Question: which of the 12 films that contain caesium reaches a minimum direct gap of 3.124 eV, within 0.200 eV? It is answered by calculating one candidate at a time with r2SCAN in the unnamed plane-wave code.

Earlier calculations give the following values of mean nearest-neighbour distance for the candidates.

```json
[
  {"candidate": "Cs4CdAsP(11-20)", "crystal structure": "R3m", "film": "12.4 Å", "mean nearest-neighbour distance (Å)": 3.068},
  {"candidate": "Cs2O(11-20)", "crystal structure": "R-3m", "film": "8.2 Å", "mean nearest-neighbour distance (Å)": 2.656},
  {"candidate": "Cs3K2AgSb2(11-20)", "crystal structure": "R-3m", "film": "9.3 Å", "mean nearest-neighbour distance (Å)": 3.230},
  {"candidate": "CsCd4As3(11-20)", "crystal structure": "R-3m", "film": "11.2 Å", "mean nearest-neighbour distance (Å)": 2.792},
  {"candidate": "Cs3AlF6(110)", "crystal structure": "Fm-3m", "film": "9.8 Å", "mean nearest-neighbour distance (Å)": 2.161},
  {"candidate": "Cs6InAs3(010)", "crystal structure": "P2_1/m", "film": "12.9 Å", "mean nearest-neighbour distance (Å)": 3.206},
  {"candidate": "CsCN(010)", "crystal structure": "Amm2", "film": "14.4 Å", "mean nearest-neighbour distance (Å)": 1.868},
  {"candidate": "CsKY2F8(11-20)", "crystal structure": "–", "film": "8 Å, Cs at the surface", "mean nearest-neighbour distance (Å)": 2.276},
  {"candidate": "CsRbO2(100)", "crystal structure": "Imm2", "film": "10.5 Å", "mean nearest-neighbour distance (Å)": 2.163},
  {"candidate": "CsAg3S2(100)", "crystal structure": "C2/m", "film": "21.9 Å", "mean nearest-neighbour distance (Å)": 2.661},
  {"candidate": "Cs4TlCl5(110)", "crystal structure": "I4", "film": "15.1 Å", "mean nearest-neighbour distance (Å)": 3.291},
  {"candidate": "CsCSN(100)", "crystal structure": "Pnma", "film": "12.3 Å", "mean nearest-neighbour distance (Å)": 1.789}
]
```

To choose the next candidate, use the trend seen earlier for films that contain caesium: those with a larger mean nearest-neighbour distance mostly have a smaller minimum direct gap.

First comes Cs4CdAsP(11-20). Its minimum direct gap is 0.790 eV.

To bring the value up, Cs2O(11-20) is taken next, since its mean nearest-neighbour distance is smaller (2.656 Å). The result is 1.136 eV.

Too low. Next is CsKY2F8(11-20), chosen for its smaller mean nearest-neighbour distance of 2.276 Å, and it gives 7.219 eV.

Final answer: not found. The search aimed at 3.124 eV and was guided by a rule which, with the results in hand, puts the required mean nearest-neighbour distance between 2.276 Å and 2.656 Å. Every untried candidate lies outside this range. Over the three runs, the closest result was 1.136 eV, for Cs2O(11-20).